Using LDA in VASP, I searched for the pressure at which the calculated lattice parameter c of HgCdTe2 (P3m1) equals 7.3884 Å to within 0.0090 Å. Calculations can be carried out only at the following settings: 0, 1, 2 and 4 GPa.

My first run used 0 GPa and gave a value of 7.4589 Å. It is known that pressure usually shortens the lattice parameters. As my value so far was too high, I moved to 2 GPa, where the calculation gave 7.3673 Å. The target lies between the results at 0 GPa and 2 GPa, so I next ran at 1 GPa, between the two, and obtained 7.4106 Å. No available setting reached the target. The neighbouring settings 1 GPa and 2 GPa gave results on either side of 7.3884 Å, but neither fell within the tolerance. The closer of the two was 2 GPa, with 7.3673 Å, and a linear interpolation between them places the target at about 1.5 GPa.